### Finding a target density among crystals of space group Fmm2

A density of 3.39 g/cm³, within 0.10 g/cm³, is looked for among 11 crystals of space group Fmm2. Candidates are calculated singly with PET-OMat-S in UPET. Already available for all candidates is the mean atomic mass, as listed below.

<table>
<tr><th>candidate</th><th>mean atomic mass (u)</th></tr>
<tr><td>Mg6SbAs2P</td><td>45</td></tr>
<tr><td>Zn2Cd2Se3S</td><td>78</td></tr>
<tr><td>Al3Cu2Sn</td><td>54</td></tr>
<tr><td>Zn3CdSe2S2</td><td>66</td></tr>
<tr><td>Ca2Zr2S3O3</td><td>41</td></tr>
<tr><td>Al2B2SbP3</td><td>36</td></tr>
<tr><td>Ca2Hf2S3O3</td><td>58</td></tr>
<tr><td>Cu3W4</td><td>132</td></tr>
<tr><td>Ca2Ti2S3O3</td><td>32</td></tr>
<tr><td>In8Sb7As</td><td>115</td></tr>
<tr><td>Si2Ge3Pb2C</td><td>88</td></tr>
</table>

Previous calculations on crystals of space group Fmm2 mostly show a higher density for those with a higher mean atomic mass. The search was guided accordingly. For Ca2Zr2S3O3, the first candidate, a density of 3.70 g/cm³ is calculated. Since the value is too high, a lower mean atomic mass is looked for. Al2B2SbP3 (36 u) is chosen and gives 3.41 g/cm³. Since the result lies within the tolerance of the target, the search among the crystals is ended here, after two runs.